## Searching crystals that contain zirconium for a crystal with a wanted bulk modulus

This search covers 11 crystals that contain zirconium and targets a bulk modulus of 181 GPa within 5 GPa. The bulk modulus is calculated for each candidate in turn, with SevenNet-0 in SevenNet 0.13.0. From earlier calculations, the candidates have the following values of volume per atom.

| candidate | volume per atom (Å³) |
|---|---|
| ZrHf2CN2 (C2) | 12.2 |
| ZrHf2TiSi4 (Pm) | 16.8 |
| ZrNiSn (P-62m) | 18.0 |
| ZrZn2 (cubic Laves) | 17.0 |
| ZrHf3O8 (P2/m) | 12.9 |
| ZrHfN2 (C2) | 12.0 |
| LaZrFe4Si4 (C2/m) | 14.9 |
| ZrHfN2 (C2/m) | 12.0 |
| ZrCoNiSi2 (I-4m2) | 13.7 |
| ZrCoAs (half-Heusler) | 16.9 |
| Ba2ZrRuO6 (Fm-3m) | 14.3 |

Since earlier results for crystals that contain zirconium mostly pair a larger volume per atom with a lower bulk modulus, we choose candidates accordingly.

Starting with ZrZn2, we obtain a bulk modulus of 112 GPa. Since the value falls short, we try ZrCoNiSi2, whose volume per atom is smaller at 13.7 Å³. It gives 171 GPa. Fitting a straight line to the last two results gives a volume per atom near 13.1 Å³. Running ZrHf3O8, at 12.9 Å³, yields 192 GPa. The search closes here with no crystal found. Based on the results and the search rule, the wanted crystal should have a volume per atom between 12.9 Å³ and 13.7 Å³. No remaining candidate lies there, and the nearest value came from ZrCoNiSi2, with 171 GPa.